To find which of 13 crystals that contain titanium reaches a mean nearest-neighbour distance of 2.13 Å (within 0.02 Å), I ran rigid-ion Morse in LAMMPS on one candidate after another.

The mean atomic mass is already known for every candidate, as listed below.

\begin{tabular}{lrr}
\hline
candidate & structure & mean atomic mass (u) \\
\hline
TiNi4GeO8 & F-43m & 34.5 \\
TiSiO4 & Pmc2\_1 & 23.3 \\
TiGeO4 & Cmmm & 30.7 \\
SrCaTi2O6 & I-42m & 31.9 \\
MgTi2O5 & Cmcm & 25.0 \\
Ba2CaTi3O9 & Cmmm & 40.2 \\
ZrTiO4 & R-3m & 33.8 \\
Ba3Ti2SnO9 & P-3m1 & 51.4 \\
TiSiSnO6 & P1 & 32.3 \\
Li8TiGeO8 & Amm2 & 16.9 \\
BaTiFe2O6 & R3 & 39.3 \\
MgTi2NiO6 & R3 & 27.5 \\
TiGe3O8 & Immm & 32.8 \\
\hline
\end{tabular}

I chose the next candidate using a trend from earlier results: for crystals that contain titanium, a higher mean atomic mass mostly means a larger mean nearest-neighbour distance.

The first candidate is TiSiSnO6, and its mean nearest-neighbour distance comes out as 1.69 Å.

To bring the value up, Ba3Ti2SnO9 is chosen for its higher mean atomic mass (51.4 u). Result: 2.17 Å.

With the value too high, the next candidate is Ba2CaTi3O9, with a lower mean atomic mass (40.2 u). It yields 2.13 Å.

That matches 2.13 Å, so this is the crystal I was after, found in three runs.